### Screening crystals of space group Pm that contain nitrogen for a target transverse speed of sound

My aim is a crystal among 14 crystals of space group Pm that contain nitrogen with a transverse speed of sound of 3.314 km/s, give or take 0.070 km/s. I run PET-MAD-S 1.6 calculations in UPET for one candidate after another.

For every candidate I already have the mean atomic mass, given in this table.

```json
[
  {"candidate": "ZrSi3Ge2N8", "mean atomic mass (u)": 30.91},
  {"candidate": "Y2Sc3Al2InN8", "mean atomic mass (u)": 37.09},
  {"candidate": "Al4Ga2In2As5N3", "mean atomic mass (u)": 55.85},
  {"candidate": "Ca12As3PN4", "mean atomic mass (u)": 39.64},
  {"candidate": "Ti4Ru2C3N3", "mean atomic mass (u)": 39.31},
  {"candidate": "Ca12AsP3N4", "mean atomic mass (u)": 35.24},
  {"candidate": "Al2Ga2P3N", "mean atomic mass (u)": 37.54},
  {"candidate": "NbW2CN2", "mean atomic mass (u)": 83.44},
  {"candidate": "Ta2WMoCN", "mean atomic mass (u)": 111.28},
  {"candidate": "Zr5HfN4", "mean atomic mass (u)": 69.06},
  {"candidate": "Ga2In2AsN3", "mean atomic mass (u)": 60.75},
  {"candidate": "AlGa5As3P2N", "mean atomic mass (u)": 56.36},
  {"candidate": "ScAlIn2N4", "mean atomic mass (u)": 44.70},
  {"candidate": "Al2Ga4In2As5N3", "mean atomic mass (u)": 61.20}
]
```

To choose the next candidate, I relied on earlier results for crystals of space group Pm that contain nitrogen: in these, a higher mean atomic mass mostly comes with a lower transverse speed of sound.

First I calculated Y2Sc3Al2InN8, and the transverse speed of sound is 4.666 km/s. The value is above the target. I therefore chose NbW2CN2, with its higher mean atomic mass of 83.44 u, and got 3.352 km/s. With this result, I have found the crystal I was looking for, after two runs.